## Finding the biaxial strain in the (110) plane that gives AlPt3 (Cu3Au type) the strain normal to the plane we want

At what biaxial strain in the (110) plane does the strain normal to the plane of AlPt3 (Cu3Au type) reach 0.770 %, to within 0.100 %? In this example we answer that question with vdW-DF3-opt2 calculations in Quantum ESPRESSO 7.5. Only the following settings are available for the runs: -1.6, -0.8, +0.8 and +1.6 %.

A first run at -1.6 % returns 1.612 %. So far the value is too high. Since a crystal that is stretched in a plane usually gets thinner across it, the next setting to try is +0.8 %, which gives -0.657 %.

Using a linear estimate based on the last two runs, the target should lie at about -0.71 %. We try -0.8 %, the nearest available setting, which gives 0.742 %. This is near enough to 0.770 %, so we stop after three runs.